### Screening crystals of three elements by Young's modulus

The goal here is to find, among 11 crystals of three elements, a crystal with a Young's modulus of 178 GPa, within 20 GPa. Each candidate is calculated separately with PBEsol in the unnamed plane-wave code.

The table below collects the volume per atom of the candidates, taken from earlier calculations.

| candidate | volume per atom (Å³) |
|---|---|
| SiCO4 (P2_1) | 9.86 |
| AlCu2Ru (F-43m) | 12.45 |
| YSc2N3 (P-3m1) | 12.18 |
| LiInTe2 (Fd-3m) | 26.17 |
| Ga5InAs6 (P3m1) | 23.57 |
| Fe2Ni4Pt3 (C2/m) | 12.30 |
| HfNb3N4 (P-6m2) | 10.66 |
| SnPb6Se7 (R-3m) | 28.09 |
| In4SeS3 (Pm) | 23.76 |
| Zr3Te2Se (Cmcm) | 21.93 |
| TiAlN2 (P4/mmm) | 8.92 |

Among crystals of three elements, earlier results suggest that the Young's modulus is mostly lower when the volume per atom is larger. The search makes use of this trend.

A first calculation for In4SeS3 gives 50 GPa. That is too low. Moving to a smaller volume per atom, we take Zr3Te2Se, whose volume per atom is 21.93 Å³. Its result is 168 GPa. With a result this close to 178 GPa, this crystal is the answer, found after two runs.